### Matching a required bulk modulus within crystals of three elements

The search covers 11 crystals of three elements and seeks a bulk modulus of 121 GPa, within 6 GPa. The bulk modulus of each candidate is calculated separately with PET-OMat-S in UPET. Earlier calculations give the volume per atom of each candidate, listed in the following table.

| candidate | volume per atom (Å³) |
|---|---|
| ZnRhP2 (R3m) | 19.09 |
| Al2RhIr (P3m1) | 14.73 |
| Li8Se3S (Pm-3m) | 17.37 |
| TaMo3N2 (C2/m) | 12.48 |
| ThCr2Si2 (I4/mmm) | 17.20 |
| Si5Sn2C (Pm) | 20.65 |
| W3MoO12 (R-3) | 14.23 |
| Fe3TeO6 (R3) | 11.77 |
| NbCrO4 (Cmmm) | 11.39 |
| Zr5TiN6 (C2/m) | 11.77 |
| VPtSi (P-62m) | 14.50 |

Among crystals of three elements, a larger volume per atom mostly goes with a smaller value of bulk modulus, according to earlier results. The search makes use of this. The search starts with NbCrO4, whose bulk modulus comes out as 196 GPa. Too high a value calls for a larger volume per atom, so Al2RhIr (14.73 Å³) follows. It gives 157 GPa. The last two results, joined by a straight line, point to a volume per atom of about 17.81 Å³. Li8Se3S, with 17.37 Å³, is the closest remaining candidate and gives 33 GPa. The result lies below the target. The search therefore moves to ThCr2Si2, whose volume per atom is smaller at 17.20 Å³, and obtains 126 GPa. This is the crystal that was looked for, and the search ends.